**Solution: choosing one of the crystals that contain chromium by its maximum atomic spin moment**

Here I look among 10 crystals that contain chromium for one with a maximum atomic spin moment of 3.226 μB within 0.050 μB, calculating each candidate in turn with PBE in CP2K. I did not relax the structures again, as this had been done beforehand with LDA. For each candidate I already know the density of states near the Fermi level from earlier calculations:

| candidate | structure | DOS within 0.2 eV of the Fermi level (states/eV per atom) |
|---|---|---|
| TaNbCr2CN3 | P4mm | 0.4 |
| CrSb | NiAs type | 0.5 |
| Cr2CO | R-3m | 0.9 |
| Cr2SeO | P-4m2 | 0.2 |
| TaNbCrC3 | I4mm | 0.3 |
| ZrCr4N5 | I4/mmm | 0.7 |
| CrCuSe2 | R3m | 0.1 |
| MnCrGa2 | Heusler | 0.5 |
| Mn2CrGaN | P4/mmm | 0.8 |
| MnCrGe2 | Heusler | 0.4 |

Earlier results for crystals that contain chromium show that those with a higher density of states near the Fermi level mostly have a smaller maximum atomic spin moment. I use this to choose the next candidate.

My first choice is TaNbCrC3, which gives 2.267 μB.

Since that falls short, I pick CrCuSe2, with the lower density of states near the Fermi level of 0.1 states/eV per atom. Its result is 3.231 μB.

With 3.231 μB, CrCuSe2 is close enough to 3.226 μB. The search took two runs.